At what strain along [001] under uniaxial stress does YMo4N5 (P4/mmm) have a volume per atom of 17.701 Å³, within 0.006 Å³? Calculations with PET-OMAD-S in UPET 0.3.1 answer this. The data cover the settings -3, -1.5, 0, +1.5 and +3 % and no others.

The search begins at 0 %, with a result of 17.684 Å³. Given that stretching a crystal usually gives it more volume, and that the present result is too low, the search continues with +1.5 %. The value there is 17.716 Å³. The target of 17.701 Å³ lies between the results for the neighbouring settings 0 % and +1.5 %, but neither result is within the tolerance. The closest is +1.5 %, with 17.716 Å³. A straight line between the two results reaches the target at about +0.8 %.